Locating a target bulk modulus within a set of crystals with the Heusler structure

The aim was to identify, among 8 crystals with the Heusler structure, a crystal whose bulk modulus is 96 GPa to within 3 GPa, with each candidate calculated in turn by PET-OMat-S in UPET. For each candidate, the table below gives the mean nearest-neighbour distance obtained in earlier calculations.

| candidate | mean nearest-neighbour distance (Å) |
|---|---|
| LiAgPd2 | 2.7212 |
| LiIn2Pt | 2.8622 |
| KNa2Sb | 3.3819 |
| Li2TiAl | 2.6836 |
| KNa2Bi | 3.4553 |
| KNa2As | 3.2248 |
| In2NiAg | 2.8646 |
| KNa2P | 3.1477 |

Since earlier results for crystals with the Heusler structure show that a larger mean nearest-neighbour distance mostly goes with a lower bulk modulus, the candidates are chosen with this in mind.

We began with LiIn2Pt, whose bulk modulus comes out as 84 GPa.

Being too low, this led us to a candidate with a smaller mean nearest-neighbour distance, namely LiAgPd2 (2.7212 Å), for which the calculation gives 96 GPa.

The search therefore ends with this crystal, which is the one that was sought.